**Which biaxial strain in the (001) plane brings Th2BrN2Cl (P2_1/m) to the target minimum direct gap?**

We want the biaxial strain in the (001) plane that brings the minimum direct gap of Th2BrN2Cl (P2_1/m) to 4.38 eV, allowing 0.02 eV either way. Calculations with PBE0 in the unnamed plane-wave code settle this. We took structures that had already been relaxed with r2SCAN. Calculations are only available at the following settings: -3, -1.5, 0, +1.5 and +3 %.

The starting point is 0 %, with a result of 4.66 eV. This is above the target, and one point is not enough to show which way to move. A second run at -3 % gives 4.38 eV. This meets the target of 4.38 eV within the tolerance, so no further runs are needed.